**Finding a crystal with a chosen density among crystals that contain magnesium**

Here 12 crystals that contain magnesium are checked one at a time for a density of 4.8 g/cm³, to within 0.1 g/cm³, using SevenNet-0 in SevenNet 0.13.0. The mean atomic mass of every candidate is already known and listed below.

```
candidate          mean atomic mass (u)
MgAlGaSe4 (I-4)                    62.4
Mg2CdAg (Heusler)                  67.2
MgPb4Se2S3 (Cm)                   110.7
MgZnSiGeO6 (R3)                    28.6
MgSiO3 (Imm2)                      20.1
MgZnHgTe3 (Pm)                    112.2
Mg3CdGe4O8 (Pm)                    37.7
MgAl (R-3m)                        25.6
MgZn6CdO8 (Pm)                     41.1
MgGeO3 (R32)                       29.0
MgCd2S3 (P3m1)                     57.6
MgZnCd2O4 (P3m1)                   47.3
```

The choice is guided by earlier results for crystals that contain magnesium. There, crystals with a higher mean atomic mass mostly had a higher density.

Candidate one is MgZnCd2O4, which gives 5.4 g/cm³.

The result is too high. We move to MgGeO3, whose mean atomic mass is lower at 29.0 u, and get 4.8 g/cm³.

That matches 4.8 g/cm³ within the tolerance, so this is our crystal.